We look for a crystal among 13 crystals that contain aluminium whose bulk modulus is 207.5 GPa, to within 8.0 GPa. Each candidate is calculated in turn, using PET-OMat-S+D3(BJ) in UPET 0.3.1.

The candidates and their formation energies, known from earlier calculations, are shown in the table below.

| candidate | formation energy (eV/atom) |
|---|---|
| ScAl2Ga2N5 (P-1) | -1.0235 |
| Al3Ga5Te2Se3S3 (P3m1) | -0.5618 |
| Al3Ga5Sb6As2 (Pm) | -0.1169 |
| Al2InSbAs2 (Imm2) | -0.2064 |
| Sr6AlInN6 (P-6) | -0.7703 |
| AlBN2 (P3m1) | -1.0888 |
| Sc5AlN6 (P2/m) | -1.9615 |
| YSc2AlN4 (P4/mmm) | -1.7499 |
| Al2TeSe (Cm) | -0.4488 |
| Al3Se2S (Cm) | -0.7340 |
| Y2ScAlN4 (I4/mmm) | -1.5740 |
| Sc9Al2InN12 (C2/m) | -1.7776 |
| Al3Ga5Te8 (P3m1) | -0.3086 |

Earlier results for crystals that contain aluminium show that those with a higher formation energy mostly have a lower bulk modulus. This trend guides the choice of candidates.

The search begins with Al3Ga5Te8, which gives a bulk modulus of 20.3 GPa. The value is below the target. The next candidate needs a lower formation energy. YSc2AlN4 has -1.7499 eV/atom and gives 187.4 GPa. The target is estimated at a formation energy of about -1.9233 eV/atom by a straight line through the last two points, and Sc5AlN6, with -1.9615 eV/atom, is the closest remaining choice. It gives 212.7 GPa. This crystal fulfils the target of 207.5 GPa. The search is complete.